The aim is the strain along [001] under uniaxial stress at which SnBi2Te4 (I-4m2) has a density of 6.985 g/cm³ (tolerance 0.006 g/cm³). Runs were done with MACE-MPA-0 in MACE 0.3.16. The setting can only take the values -1, -0.5, 0, +0.5 and +1 %.

A first run at +1 % yields 6.899 g/cm³. The last value is too low, and stretching a crystal usually lowers its density. The next setting is therefore 0 %, with a result of 6.958 g/cm³.

A straight line through the last two runs hits the target at about -0.46 %. The nearest available setting is -0.5 %, which gives 6.988 g/cm³. This meets the target within the tolerance. Total: three runs.